This search looks for the share of Ag replaced by Au that gives Ag (fcc) a volume per atom of 16.861 Å³, within 0.020 Å³. All runs use PBEsol in the unnamed plane-wave code. The available settings are 0, 25, 50, 75 and 100 %. No others can be run.

The first run is at 100 %. It gives 17.015 Å³.

An extreme setting was used for the first run. The value it gave was too high. The search can only move one way from there. 50 % came next. It gave 16.761 Å³.

A straight line through the last two runs reaches the target at about 70 %. The nearest available setting is 75 %. It gives 16.873 Å³.

This lies within the tolerance. The search ends.

Each run from the steps above is listed here. The order is the order of the runs.

```
share replaced (%)  volume per atom (Å³)
100                               17.015
50                                16.761
75                                16.873
```